The aim is a Sommerfeld coefficient of 0.42 mJ/(K²·mol of atoms) (within 0.08 mJ/(K²·mol of atoms)) among 13 crystals that contain niobium. PBEsol+DMFT calculations in w2dynamics treat one candidate at a time. All structures had previously been relaxed at the r2SCAN level. The DMFT results are for the paramagnetic state at 600 K.

Earlier calculations give the maximum instantaneous d-shell moment of each candidate, as listed below.

<table>
<tr><th>candidate</th><th>max. instantaneous moment of a d shell (μB)</th></tr>
<tr><td>Nb2GaC (R-3m)</td><td>1.69</td></tr>
<tr><td>NbSi2 (Cmcm)</td><td>1.71</td></tr>
<tr><td>ZrNbC2 (R-3m)</td><td>1.65</td></tr>
<tr><td>Ta7NbN8 (P-6m2)</td><td>1.57</td></tr>
<tr><td>NbSiC2 (P6_3mc)</td><td>1.63</td></tr>
<tr><td>NbIr (P4/mmm)</td><td>1.71</td></tr>
<tr><td>Nb6CoRh (Pm-3)</td><td>1.74</td></tr>
<tr><td>Ta2NbN3 (Amm2)</td><td>1.57</td></tr>
<tr><td>HfNb2C3 (P-3m1)</td><td>1.65</td></tr>
<tr><td>Ta2NbCN2 (Pm)</td><td>1.61</td></tr>
<tr><td>HfNbSi (Ima2)</td><td>1.74</td></tr>
<tr><td>ZrTaNb2N4 (P3m1)</td><td>1.57</td></tr>
<tr><td>Nb3Mo (Cmcm)</td><td>1.76</td></tr>
</table>

Among crystals that contain niobium, a larger maximum instantaneous d-shell moment has mostly gone with a larger Sommerfeld coefficient in earlier results. The choice of candidates follows this trend.

The calculation for NbSi2 comes first and returns 1.07 mJ/(K²·mol of atoms). Since the value is too high, ZrNbC2 is tried next, having a smaller maximum instantaneous d-shell moment of 1.65 μB. It yields 0.78 mJ/(K²·mol of atoms). A smaller maximum instantaneous d-shell moment is needed, and Ta2NbCN2 (1.61 μB) is calculated next, returning 0.53 mJ/(K²·mol of atoms). Next is Ta7NbN8, whose maximum instantaneous d-shell moment of 1.57 μB is smaller. Its result is 0.46 mJ/(K²·mol of atoms). Ta7NbN8 meets the target with 0.46 mJ/(K²·mol of atoms), after four runs.